**Finding the thickness of a film with (110) faces that gives Fe (bcc) a target net spin moment per atom**

At what thickness of a film with (110) faces does Fe (bcc) reach a net spin moment per atom of 2.57 μB, to within 0.01 μB? To find out, we run PW91 calculations in VASP at several settings. The set of settings that can be run is fixed to 4, 6, 8 and 10 Å.

Running at 10 Å first, we obtain 2.32 μB.
With the first run at the end of the range already too low, every remaining candidate lies on one side. The workflow picks 6 Å and obtains 2.52 μB.
We keep going the same way, now to 4 Å, since the last step did not reach the target. The result is 2.57 μB.
The result falls within the tolerance, which completes the search.